Screening crystals of space group R32 for a target minimum direct gap

Task: among 12 crystals of space group R32, find one with a minimum direct gap of 1.5 eV ± 0.3 eV. Each candidate is calculated separately with G0W0@PBE in VASP 6.6.1. Relaxation of the structures had been done earlier, with PBEsol.

The mean atomic mass of each candidate, known beforehand, is listed below.

```
candidate	mean atomic mass (u)
NaLiBi2O6	54
YScO3	36
GaInS3	56
YAlO3	33
LaScAl2O6	33
ScAlO3	24
KBe2BO3F2	17
YInO3	50
KLiBi2O6	56
AlGaO3	29
ScGaO3	33
MgSiO3	20
```

The mean atomic mass serves as a guide here, since earlier results for crystals of space group R32 show that a higher mean atomic mass mostly comes with a smaller minimum direct gap.

First run: ScAlO3, giving 7.1 eV. The value exceeds the target, so the next candidate has a higher mean atomic mass. NaLiBi2O6, at 54 u, gives 1.2 eV. It meets the target 1.5 eV, and the search ends with this crystal.